Among 13 crystals of two elements, find one with a melting point of 1324.19 K to within 60.00 K. Each candidate needs its own PBEsol calculation in VASP. A machine-learned potential gave a first melting point, which was then corrected to PBEsol. We start from known values. Earlier calculations give the formation energy listed here for each candidate.

| candidate | structure | formation energy (eV/atom) |
|---|---|---|
| Hf2Ag | I4/mmm | -0.14 |
| Zr2Ni | I4/mcm | -0.35 |
| CoSi2 | fluorite | -0.58 |
| CaS | rock salt | -2.21 |
| SrSe | rock salt | -2.07 |
| CaCd | CsCl type | -0.36 |
| HfRh3 | Cu3Au type | -0.76 |
| MgZn2 | cubic Laves | -0.14 |
| YNi | Pnma | -0.43 |
| NiGe | Pnma | -0.37 |
| BaIn4 | I4/mmm | -0.40 |
| Rb2Te | antifluorite | -0.99 |
| PdGe2 | I4/mcm | -0.23 |

We use a rule from earlier results for crystals of two elements. A higher formation energy usually comes with a lower melting point. This guides the choice. First up is CaCd, with a result of 1012.71 K. That is too low. So we pick a crystal with a lower formation energy: HfRh3, whose formation energy is -0.76 eV/atom. It gives 2303.63 K. The last two results, joined by a straight line, point to a formation energy of roughly -0.46 eV/atom. Next: YNi (-0.43 eV/atom), result 1348.25 K. That matches 1324.19 K. The search ends after three runs.